Out of 15 crystals of two elements, one with a density of 2.93 g/cm³ is wanted, within 0.40 g/cm³. The density of each candidate is calculated separately, with PET-OMat-S in UPET 0.3.1.

Below is a table of the candidates and their known mean atomic mass.

```
candidate,structure,mean atomic mass (u)
Al2Os,Immm,81.40
Ni3Pd,P-3m1,70.62
Mg2Pb,antifluorite,85.27
RuSi,CsCl type,64.58
Ti3Zn,Cu3Au type,52.25
TaCo3,R-3m,89.44
Ta3Cd2,P4/mbm,153.53
PtS,rock salt,113.57
Ti3Se4,C2/m,65.64
FeRh,CsCl type,79.38
SnO2,P6_222,50.24
YS,NiAs type,60.48
ZrRu,CsCl type,96.15
Fe6Ru,C2/m,62.31
Li2Sn,antifluorite,44.20
```

Since earlier results for crystals of two elements mostly pair a higher mean atomic mass with a higher density, the mean atomic mass of each candidate serves as a guide to its density. We start with FeRh, which gives 9.74 g/cm³. That is too high. A candidate with a lower mean atomic mass is needed, so SnO2 (50.24 u) comes next and gives 3.60 g/cm³. From the last two results, a straight line reaches the target at a mean atomic mass of roughly 47.06 u. The remaining candidate closest to this is Li2Sn, at 44.20 u, and it gives 3.14 g/cm³. That value is close enough to 2.93 g/cm³, so this crystal is the one sought, found after three runs.